### Tuning the volume per atom of ZnCd3SeS3 (Pm) by strain along [010] under uniaxial stress

This study addressed the strain along [010] under uniaxial stress required for a volume per atom of 24.690 Å³ in ZnCd3SeS3 (Pm), within 0.008 Å³. The volume per atom was calculated with PET-MAD-S 1.6 using UPET 0.3.1. Only the settings 0, +0.75, +1.5 and +2.25 % were available for the calculations.

A first calculation was performed at 0 % and yielded 24.637 Å³. The next step followed from the fact that stretching a crystal usually gives it more volume. Given that the value so far was too low, +0.75 % was evaluated and produced 24.693 Å³. This met the target of 24.690 Å³ within the tolerance, completing the search after two runs.